Screening crystals with the fluorite structure for a target Fermi velocity

This search goes through 9 crystals with the fluorite structure to find one with a Fermi velocity of 2.7 ×10⁵ m/s within 0.3 ×10⁵ m/s. The calculations use rSCAN in GPAW, one crystal at a time.

To guide the choice, the table below gives the known mean atomic mass of every candidate.

| candidate | mean atomic mass (u) |
|---|---|
| PtSn2 | 144 |
| LaH2 | 47 |
| AuSn2 | 145 |
| TiH2 | 17 |
| RhSn2 | 113 |
| ZrH2 | 31 |
| ZrSe2 | 83 |
| PdSn2 | 115 |
| HfH2 | 60 |

The choice of candidates is guided by earlier results for crystals with the fluorite structure, in which a higher mean atomic mass mostly came with a higher Fermi velocity.

The first candidate is AuSn2, and its Fermi velocity comes out as 10.1 ×10⁵ m/s. That is above the target, so we choose LaH2, whose mean atomic mass of 47 u is lower. It gives 5.4 ×10⁵ m/s. To bring the value down, we go to a lower mean atomic mass. The candidate TiH2, at 17 u, gives 2.0 ×10⁵ m/s. A straight line through the last two results places the target at a mean atomic mass of about 23 u. The closest remaining candidate is ZrH2 (31 u), which gives 2.7 ×10⁵ m/s. This is the crystal that was looked for, so the search ends here.